### Mean nearest-neighbour distance of InAgSe2 (I-42d) as a function of biaxial strain in the (110) plane

For InAgSe2 (I-42d), the mean nearest-neighbour distance is to be brought to 2.6148 Å within 0.0006 Å by choosing the biaxial strain in the (110) plane. Runs use PBEsol in VASP 6.6.1. Runs are possible only at -0.5, 0, +0.5 and +1 %.

The first run, at 0 %, gives 2.6076 Å. +1 % is tried next because the value so far is too low and stretching a crystal usually moves its atoms apart. The result is 2.6148 Å. That meets the target of 2.6148 Å within the tolerance, so no further runs are needed.